## Screening point defects in crystals that contain antimony by maximum gap near the Fermi level

Using PBEsol in Quantum ESPRESSO 7.5, we calculate the maximum gap near the Fermi level of 11 point defects in crystals that contain antimony one after the other until one of them comes within 0.020 eV of 0.367 eV.

For each candidate, the change in volume per atom from earlier calculations is listed here.

```
candidate	crystal structure	defect	change in volume (%)
Al3SbAs2	P3m1	Te-doped, cell of 24 atoms	0.31
GaSb	zinc blende	25% Ge	-5.40
Ti2AlNi2Sb	R3m	Y-doped, cell of 24 atoms	3.17
LiZn3SbO6	R-3c	Cd-doped, cell of 44 atoms	3.34
B4SbAs3	Cm	8.33% Si	-0.56
B2SbAs	R3m	S-doped, cell of 64 atoms	-0.34
BSb	zinc blende	Ga-doped, cell of 54 atoms	1.94
BiSbO4	Cmmm	Cl-doped, cell of 24 atoms	2.42
Al4Sb3As	P-43m	Te-doped, cell of 32 atoms	0.33
K2Sb4S7	C2/c	Pb-doped, cell of 26 atoms	0.19
Sr2GaSbO6	P4/mbm	Si-doped, cell of 40 atoms	-0.75
```

For point defects in crystals that contain antimony, earlier calculations show that the maximum gap near the Fermi level is mostly larger where the change in volume per atom is larger. We made use of this trend when choosing candidates.

1. For Te-doped Al4Sb3As, the first candidate, the calculated maximum gap near the Fermi level is 0.757 eV.
2. Since the value is too high, the next choice is Si-doped Sr2GaSbO6, with a smaller change in volume per atom of −0.75 %. Its result is 0.604 eV.
3. The result is above the target. We therefore pick GaSb with 25% Ge, whose change in volume per atom is smaller at −5.40 %, and obtain 0.219 eV.

It is worth recording how this search ended. The runs completed so far, read alongside the search rule, indicate that the crystal we are looking for should have a change in volume per atom between −5.40 % and −0.75 %. None of the remaining candidates lies in that window, so the search closes without a result. Of the crystals computed, GaSb with 25% Ge came closest, with 0.219 eV.